At which biaxial strain in the (0001) plane does the density of Sn3SeS5 (P3m1) come to 4.857 g/cm³? We accept results within 0.006 g/cm³. The calculations use PBE+D3(BJ) in VASP. Only the following settings are possible for the runs: -2.25, -1.5, -0.75 and 0 %.

At -0.75 %, the first run gives 4.813 g/cm³.

It is known that stretching a crystal usually lowers its density. The current value is too low, so the next setting was -2.25 %. This run gave 4.900 g/cm³.

From the last two runs, a straight line puts the target near -1.51 %. We use -1.5 %, which is nearest. This gives 4.856 g/cm³.

That is close enough to the target of 4.857 g/cm³. The search stops here.

Table of all runs, in the order they were carried out:

```
strain (%)  density (g/cm³)
-0.75                 4.813
-2.25                 4.900
-1.5                  4.856
```